Calculations with the unnamed code at the r2SCAN level are employed to determine the pressure at which the minimum optical phonon frequency of AlCuAg (P3m1) equals 83 cm⁻¹ within 1 cm⁻¹. In practice this question can only be addressed at 0, 3, 6 and 9 GPa, since these are the only settings at which runs are possible.

At 0 GPa, the initial calculation yields 79 cm⁻¹.

A value that is too low at the very end of the range leaves only the settings on one side to be tried, and the search accordingly moved to 3 GPa, where the result was 83 cm⁻¹.

The run at 3 GPa, giving 83 cm⁻¹, satisfies the target, and the search ends after two runs.